Out of 15 crystals that contain cobalt, which has a longitudinal speed of sound of 4.454 km/s, within 0.050 km/s? I computed candidates one after another with EAM in LAMMPS 22 Jul 2025. The mean atomic mass is already known for each candidate:

```
candidate    structure  mean atomic mass (u)
CoNi5CuPt   I2_12_12_1                  76.4
CoCuPdPt          Pmmm                 106.0
CoCu5            P-3m1                  62.8
Ti4CoNiCu2      P2_1/m                  54.5
CoCuAg2           P2/m                  84.6
Ta8CoNi3          P422                 140.2
CoNiPt2           R-3m                 126.9
CoNi2Pd2           R3m                  77.8
CoNiPt2           P3m1                 126.9
CoCuAg2          P-6m2                  84.6
Fe7Co5Ni2         P2/m                  57.4
Co2Cu           I4/mmm                  60.5
FeCo2Ni           Pmm2                  58.1
FeCo7             Pmm2                  58.5
Co5Ni2Cu          P3m1                  59.4
```

For crystals that contain cobalt, previous calculations show mean atomic mass and longitudinal speed of sound mostly moving in opposite directions: a higher mean atomic mass, a lower longitudinal speed of sound. The choice follows from that. First up: Co5Ni2Cu, giving 5.410 km/s. Above the target. A higher mean atomic mass is tried with CoCuPdPt (106.0 u), which gives 4.497 km/s. It matches 4.454 km/s, which ends the search after two runs.